This report covers a search for the biaxial strain in the (110) plane that gives Al2Pt (antifluorite) a density of 7.97 g/cm³ within 0.01 g/cm³, based on PBEsol calculations in the unnamed code. No settings other than 0, +1.5, +3 and +4.5 % can be run.

At 0 %, the first calculation yields 8.07 g/cm³. Status: the value is too high. It is known that stretching a crystal usually lowers its density. Setting +1.5 % lies on the side this indicates, and its result is 7.98 g/cm³. The search ends here, since the result is close enough to the target. Total: two runs.